Searching films that contain antimony for a wanted electron affinity

We looked for a crystal with an electron affinity of 3.99 eV, give or take 0.02 eV, among 11 films that contain antimony. Candidates were calculated one by one with PBE+D3(BJ) in CP2K 2026.2. The structures used here come from an earlier relaxation with PBE. From earlier calculations, the candidates have the following values of band gap:

<table>
<tr><th>candidate</th><th>crystal structure</th><th>film</th><th>band gap (eV)</th></tr>
<tr><td>Ga5Bi2Sb3(110)</td><td>–</td><td>11 Å, Bi at the surface</td><td>0.295</td></tr>
<tr><td>KSbS2(001)</td><td>C2/c</td><td>11.9 Å</td><td>1.450</td></tr>
<tr><td>GaInSbAs(11-20)</td><td>R3m</td><td>8.8 Å</td><td>0.744</td></tr>
<tr><td>NaSbO3(10-11)</td><td>R-3</td><td>4.5 Å</td><td>2.314</td></tr>
<tr><td>GaIn4Sb5(11-20)</td><td>R3m</td><td>7.0 Å</td><td>0.298</td></tr>
<tr><td>Ga2InSb3(010)</td><td>Imm2</td><td>13.5 Å</td><td>0.480</td></tr>
<tr><td>In2BSb2P(11-20)</td><td>P3m1</td><td>4.2 Å</td><td>1.176</td></tr>
<tr><td>Ga4InSb2As3(010)</td><td>Imm2</td><td>8.5 Å</td><td>0.361</td></tr>
<tr><td>Al3In2Sb4As(11-20)</td><td>R3m</td><td>6.7 Å</td><td>0.262</td></tr>
<tr><td>AlInSbN(11-20)</td><td>R3m</td><td>3.9 Å</td><td>1.471</td></tr>
<tr><td>AlGa2SbAs2(100)</td><td>I-4m2</td><td>8.4 Å</td><td>0.801</td></tr>
</table>

Earlier results for films that contain antimony show that those with a larger band gap mostly have a smaller electron affinity. This helps decide which candidate to try next.

First up is GaInSbAs(11-20). Its electron affinity comes out at 3.91 eV. Too low. We move to a smaller band gap and try Ga2InSb3(010) (0.480 eV), which gives 3.98 eV. This crystal is the one we were after, and the search ends.